Which biaxial strain in the (001) plane gives Na3AgO (Pm-3m) the mean nearest-neighbour distance we want

What biaxial strain in the (001) plane puts the mean nearest-neighbour distance of Na3AgO (Pm-3m) at 2.4637 Å? Within 0.0020 Å is good enough. We try settings one by one with PBEsol in VASP. The choices are -2.4, -1.6, -0.8 and 0 %. Those are the only settings we can run.

The first run is at 0 %, and it gives 2.4896 Å. Our value is too high. Because stretching a crystal usually moves its atoms apart, the next step is −1.6 %. It gives 2.4623 Å. That is within the tolerance. We stop here. Interpolated between the runs, the setting for exactly 2.4637 Å is about −1.518 %.